# Finding the biaxial strain in the (001) plane that gives MnCoNi6 (P4/mmm) its target strain normal to the plane

At which biaxial strain in the (001) plane does the strain normal to the plane of MnCoNi6 (P4/mmm) hit -0.9 %, within 0.2 %? We find out by running PBEsol calculations in VASP. We can run the calculations at -1.6, -0.8, +0.8 and +1.6 % and at no other settings.

The first run, at -0.8 %, gives 0.9 %.

So far the result is too high. We know that a crystal that is stretched in a plane usually gets thinner across it, so that points to +0.8 % as the next setting. It gives -0.9 %.

That is inside the tolerance, so the search stops here after two runs.